I need the share of Si replaced by Ge at which Si2Sn (C2/m) has a formation energy of 0.0314 eV/atom, with a tolerance of 0.0030 eV/atom. To find it I ran PET-OMAD-S calculations in UPET at several settings. Only the following settings can be run: 0, 25, 50, 75 and 100 %.

My first setting was 25 %, which gives 0.0854 eV/atom. The result lies above the target. To see which way the value moves, I made a second run at 75 %. It comes out at 0.0542 eV/atom. The direction was right, but the step was too short. The next run is at 100 %, with 0.0334 eV/atom. That meets the target within tolerance. I ended the search after three runs.